**Which biaxial strain in the (0001) plane gives Ni3Pd3Si2Ge (P-6) the mean nearest-neighbour distance we want**

The question is at which biaxial strain in the (0001) plane the mean nearest-neighbour distance of Ni3Pd3Si2Ge (P-6) reaches 2.3885 Å, within 0.0009 Å. I answer it with PBEsol calculations in GPAW 26.7.0. The available runs cover 0, +0.8, +1.6 and +2.4 %, with nothing in between.

The first result, at +1.6 %, is 2.3826 Å.

The value so far is too low. Since stretching a crystal usually moves its atoms apart, I move to +2.4 %, which gives 2.3886 Å. That is within the tolerance, and the search stops here.